Using PET-OMAD-S in UPET, we look for a crystal with a Young's modulus of 58.45 GPa, within 9.00 GPa, among 10 crystals of space group P4/mmm. The candidates are calculated one by one. Earlier calculations give the volume per atom of each candidate, listed in the table below.

| candidate | volume per atom (Å³) |
|---|---|
| Rb2BrCl | 37.73 |
| Cs2SrSnCl6 | 34.49 |
| SnPbSe2 | 27.43 |
| Zr4AgAu | 20.53 |
| Pb2TeS | 29.97 |
| TiMoC2 | 9.99 |
| Cs2AgSbI6 | 42.12 |
| Mg2CdPI2Cl | 25.75 |
| ZnAlRh2 | 13.08 |
| NaLiSc2Se4 | 20.36 |

Among crystals of space group P4/mmm, earlier results show the Young's modulus mostly falling as the volume per atom rises: a larger volume per atom usually means a lower Young's modulus. This guides the search.

The first candidate is ZnAlRh2, and its Young's modulus comes out as 248.30 GPa. The result is above the target. We therefore pick a crystal with a larger volume per atom, Pb2TeS (29.97 Å³), and get 58.91 GPa. This is within the tolerance, so this crystal is the one we were looking for.